Adjusting thickness of a film with (11-20) faces to bring Hg2TeSe (R3m) to a target ionisation energy

For Hg2TeSe (R3m) I look for the thickness of a film with (11-20) faces that brings the ionisation energy to 5.003 eV, give or take 0.007 eV, using PBEsol in Quantum ESPRESSO 7.5. I can only run the calculations at 4.5, 6.7, 9 and 11.2 Å.

First run at 4.5 Å: 5.144 eV. My first run was at one end of the range of settings, and its value came out too high. That leaves only settings on one side, so I ran 9 Å next. It gives 5.057 eV. Still short of the target in the same direction, so next is 11.2 Å. Result: 5.007 eV. The result matches the target of 5.003 eV closely enough, so I end the search.